Volume per atom of GaIn5Te2Se4 (P3m1) as a function of strain along [11-20] under uniaxial stress

The goal is the strain along [11-20] under uniaxial stress at which GaIn5Te2Se4 (P3m1) has a volume per atom of 30.33 Å³, to within 0.01 Å³. Runs use PBE+D3(BJ) in VASP. Only the settings 0, +0.5, +1 and +1.5 % are available for runs.

The search begins at 0 %, with a result of 30.26 Å³.

The current result is too low, and stretching a crystal usually gives it more volume. The search therefore moves to +0.5 % and obtains 30.33 Å³.

This matches the target of 30.33 Å³ within tolerance. The search stops after two runs.